Calculations with PET-MAD-S 1.6 in UPET 0.3.1 were used to locate the pressure at which the lattice parameter c of Si (P6_3/mmc) came to 6.31 Å, within 0.01 Å. Only the settings 0, 2, 4 and 8 GPa were available for the calculations.

The search began at 0 GPa, which gave 6.36 Å. It is known that pressure usually shortens the lattice parameters. As the current value was too high, 4 GPa was tried next and yielded 6.28 Å. A linear estimate based on the last two runs gave about 2.5 GPa, and the next calculation was made at the nearest setting, 2 GPa. It gave 6.32 Å. The result was accordingly accepted as matching the target of 6.31 Å, and the search was stopped.

For reference, the complete set of runs is tabulated below in the order of execution.

| pressure (GPa) | c (Å) |
|---|---|
| 0 | 6.36 |
| 4 | 6.28 |
| 2 | 6.32 |